The substitution energy of point defects in crystals that contain zirconium and a search for a target value

Our candidates are 9 point defects in crystals that contain zirconium. The goal is a substitution energy of 1.02 eV, within 0.10 eV. Each calculation uses MACE-MPA-0+D3(BJ) in MACE 0.3.16 and covers one crystal. The table below lists the distance to the site's neighbours for every candidate, taken from earlier calculations.

| candidate | crystal structure | defect | mean distance to neighbours (Å) |
|---|---|---|---|
| ZrTiI2N2 | Pmm2 | Se-doped, cell of 24 atoms | 2.67 |
| ZrTiSe2S2 | P3m1 | As-doped, cell of 24 atoms | 2.53 |
| Zr2Hf3SeS9 | Cm | I-doped, cell of 30 atoms | 2.95 |
| Ce2ZrS6 | P-3m1 | Y-doped, cell of 36 atoms | 2.82 |
| K2ZrO3 | Pnma | Ba-doped, cell of 24 atoms | 2.77 |
| ZrHf2S6 | P-3m1 | Cl-doped, cell of 36 atoms | 2.66 |
| BaSrZrHfO6 | P4/mmm | In-doped, cell of 40 atoms | 2.14 |
| Ba2ZrSnO6 | Fm-3m | Sb-doped, cell of 40 atoms | 2.03 |
| ZrSnSe2S2 | P3m1 | Bi-doped, cell of 24 atoms | 2.75 |

To choose, we use what earlier results show for point defects in crystals that contain zirconium. Those with a larger distance to the site's neighbours mostly have a lower substitution energy.

First up is Bi-doped ZrSnSe2S2, with a substitution energy of 0.89 eV. The result is too low. We move to a smaller distance to the site's neighbours and take Se-doped ZrTiI2N2 (2.67 Å). It gives 0.96 eV. This is the crystal we were looking for.